Target: an energy above the bulk of 0.490 J/m², within 0.010 J/m². Candidates: 10 sheets that contain sulfur. Method: PBE+D3(BJ) in GPAW 26.7.0, one candidate per run. From earlier calculations, the layer spacing is known for each candidate. The values are:

\begin{tabular}{lrr}
\hline
candidate & form & layer spacing (Å) \\
\hline
TiSn2Se2S4 & 2 layers & 5.8591 \\
SiSeS & 2 layers & 5.8993 \\
GaIn3Se3S & 2 layers & 8.1912 \\
Hf3TaSe5S3 & 2 layers & 6.0249 \\
CdSnS2 & 2 layers & 7.5896 \\
GaSBr & 2 layers & 7.7586 \\
HfVS4 & 2 layers & 5.6194 \\
Al2SeS & 3 layers & 7.9901 \\
W4TeS7 & 2 layers & 6.3243 \\
TaW3S8 & 2 layers & 5.9480 \\
\hline
\end{tabular}

The search is guided by earlier results for sheets that contain sulfur, in which a larger layer spacing mostly came with a lower energy above the bulk. Run 1: Al2SeS, with an energy above the bulk of 0.286 J/m². This is too low, so the next candidate has a smaller layer spacing: W4TeS7, with 6.3243 Å. It gives 0.575 J/m². Since the value is above the target, the search moves to a larger layer spacing. CdSnS2, at 7.5896 Å, yields 0.390 J/m². After three runs, the search stops without a result. The target was 0.490 J/m². The results and the search rule place the layer spacing of the wanted crystal between 6.3243 Å and 7.5896 Å, and none of the remaining candidates has a layer spacing in this interval. The nearest value came from W4TeS7, at 0.575 J/m².